This search looks among 8 films with (11-20) faces for one with an ionisation energy of 5.66 eV, within 0.04 eV. Candidates are calculated one by one with WC in PySCF. The crystal structures were relaxed beforehand with another method, PBEsol. Earlier calculations give the band gap of each candidate. The table lists these values.

| candidate | crystal structure | film | band gap (eV) |
|---|---|---|---|
| Ge5Te2Se2S(11-20) | R3m | 6.0 Å | 0.541 |
| Al2SbP(11-20) | R3m | 8.2 Å | 0.838 |
| Pb2TeS(11-20) | R-3m | 4.4 Å | 1.421 |
| GeSnTeSe(11-20) | R3m | 8.4 Å | 0.591 |
| AlP(11-20) | wurtzite | 3.9 Å | 2.182 |
| CdPbTe2(11-20) | R-3m | 4.4 Å | 0.990 |
| Al2AsP(11-20) | R3m | 7.9 Å | 1.184 |
| AlInAsP(11-20) | P3m1 | 4.1 Å | 1.990 |

Earlier results for films with (11-20) faces show a trend. Those with a larger band gap mostly have a higher ionisation energy. We use this to guide the choice.

Al2SbP(11-20) is the first candidate. It gives 5.24 eV. Since the value is too low, we move to a larger band gap. The candidate is Pb2TeS(11-20) (1.421 eV), which gives 4.75 eV. This goes against the rule of thumb. Pb2TeS(11-20) moved the result away from the target, so other factors besides the band gap matter. The search continues. Since the value is too low, we move to a larger band gap. The candidate is AlP(11-20) (2.182 eV), which gives 6.08 eV. A straight line through the last two points suggests a band gap of about 1.942 eV. The candidate left that comes nearest is AlInAsP(11-20), with 1.990 eV. It gives 5.65 eV. The value fits the target within the tolerance. The search ends after four runs.